The question addressed here is what biaxial strain in the (001) plane gives Ga5InN6 (Cm) a band gap of 0.989 eV, to within 0.020 eV. Each step is a calculation with LDA, carried out in CP2K. The calculations use structures previously relaxed with a different method, PBEsol. The available settings are limited to 0, +1.5, +3 and +4.5 %.

Starting at 0 %, the value obtained is 1.270 eV.

The first run used a setting at one end of the available range, and its value was too high. Only settings on one side therefore remain, and the next is +1.5 %, which gives 1.199 eV.

The change was in the right sense but insufficient, so +3 % is tried, with a result of 0.995 eV.

That lies close enough to 0.989 eV, and the search stops after three runs.